The transverse strain of Al4Ga4As5P3 (Pm) depends on the strain along [010] under uniaxial stress, and PET-OMat-S runs in UPET are used to find where it reaches 0.19 %, within 0.04 %. Runs are available only at the following settings: -1.6, -0.8, +0.8 and +1.6 %.

Starting at +0.8 %, the run returns -0.18 %. It is known that a crystal that is stretched in one direction usually shrinks across it. As the value so far is too low, -1.6 % is the appropriate next setting. It yields 0.36 %. The last two runs define a straight line that meets the target at about -0.84 %. The nearest possible setting, -0.8 %, yields 0.18 %. The target is met at -0.8 %, with 0.18 %. This took three runs.